**The minimum direct gap of sheets that contain aluminium and the choice of one crystal to match a target**

We searched among 9 sheets that contain aluminium for one with a minimum direct gap of 3.87 eV, within 0.10 eV, calculating the minimum direct gap of one candidate at a time with rev-vdW-DF2 in VASP 6.6.1.

The mean nearest-neighbour distance of each candidate was already known from earlier calculations and is listed below.

| candidate | form | mean nearest-neighbour distance (Å) |
|---|---|---|
| AlClO | single layer | 2.0160 |
| AlIn2Se3 | single layer | 2.5133 |
| AlSe | 3 layers | 2.4730 |
| AlInTeSe | 2 layers | 2.6618 |
| AlB5N6 | single layer | 1.4884 |
| AlGaO3 | single layer | 1.8306 |
| Al2InTlBr8 | single layer | 2.6321 |
| AlGe2SbSe5 | single layer | 2.7290 |
| ScAlCl6 | single layer | 2.3587 |

Among sheets that contain aluminium, earlier results showed that the minimum direct gap was mostly smaller where the mean nearest-neighbour distance was larger. The search followed this trend.

We began with AlIn2Se3 and obtained 1.99 eV.

The value lay below the target, so the search moved to a smaller mean nearest-neighbour distance. For AlClO, with 2.0160 Å, the calculation gave 6.06 eV.

Drawing a straight line through the last two results, we estimated that the target lay at a mean nearest-neighbour distance of about 2.2836 Å. The closest remaining candidate was ScAlCl6 (2.3587 Å), which gave 3.80 eV.

The value was close enough to 3.87 eV, and the search stopped with this crystal.